The search covers 12 crystals of space group C2/m, looking for a mean nearest-neighbour distance of 1.8408 Å give or take 0.0300 Å. Each candidate is calculated in turn, with MACE-MPA-0 in MACE.

The table lists the mean atomic mass of each candidate, which is already known.

| candidate | mean atomic mass (u) |
|---|---|
| Co4NiPdGe2O8 | 42.1 |
| Sc2Ge2O7 | 31.6 |
| In2O3 | 55.5 |
| Ti2W3Si4 | 84.4 |
| Bi | 209.0 |
| GeSn3O8 | 46.4 |
| Ba2ZrRuO6 | 56.3 |
| Ni2PdPt | 104.7 |
| MnSnN2 | 50.4 |
| Fe3NiAg2Pt6 | 134.4 |
| MgZn6O7 | 37.8 |
| Fe4NiPd2Pt | 86.2 |

For crystals of space group C2/m, earlier results link a higher mean atomic mass with a larger mean nearest-neighbour distance in most cases. That trend steers the choice of candidate.

1. Starting with Ni2PdPt, the result is 2.6240 Å.
2. That is too high, so next comes a crystal with a lower mean atomic mass: Sc2Ge2O7, at 31.6 u. It gives 1.8220 Å.

This crystal is the one sought. The search is complete after two runs.